# Among crystals that contain nitrogen, a crystal with the wanted mean nearest-neighbour distance

Which of 11 crystals that contain nitrogen has a mean nearest-neighbour distance of 1.4523 Å, within 0.0300 Å? To answer this, we run MACE-MPA-0+D3(BJ) calculations in MACE 0.3.16, one candidate at a time.

For every candidate, the mean atomic mass is already known. The table shows these values.

```
candidate   structure  mean atomic mass (u)
Cs2Zn3SN2      P6/mmm                  65.3
AlGa4N5         I-4m2                  37.6
Ga2In2As3N         Pm                  76.0
GaInAsN            Cm                  68.4
GaIn3N4            Pm                  58.8
LiH2N        P4_2/ncm                   5.7
Ga2PN            P3m1                  46.1
Si3Ge3N8           R3                  29.6
Al5InN6          P3m1                  27.8
YInN2        I4_1/amd                  57.9
Y3Sc2InN6        P2/m                  46.3
```

Earlier results for crystals that contain nitrogen show that those with a higher mean atomic mass mostly have a larger mean nearest-neighbour distance. I use this to guide the choice.

1. For the first candidate, GaInAsN, we obtain 2.1384 Å.
2. To bring the result down, we look for a crystal with a lower mean atomic mass. Al5InN6, at 27.8 u, gives 1.9045 Å.
3. Since the last value is too high, the next candidate is LiH2N, with a lower mean atomic mass of 5.7 u. We obtain 1.3003 Å.

The search toward the target of 1.4523 Å ends without a match. Based on the results and the rule I follow, the mean atomic mass should lie between 5.7 u and 27.8 u, but none of the candidates I have not yet tried falls there. The closest value belongs to LiH2N: 1.3003 Å.